To find the share of S replaced by Te at which BaS (rock salt) has a shear modulus of 19.41 GPa, within 0.40 GPa, a series of PBEsol calculations was run in VASP. Only the settings 0, 25, 50, 75 and 100 % were available for the runs.

The first run, at 50 %, gives 21.04 GPa. The value is above the target. Since one run alone does not indicate the direction, a second calculation follows at 25 %, yielding 23.30 GPa. From the last two runs, a linear estimate puts the target at about 68 %. The closest setting available is 75 %, and there the result is 19.32 GPa. This meets the target of 19.41 GPa within the tolerance, so the search stops after three runs.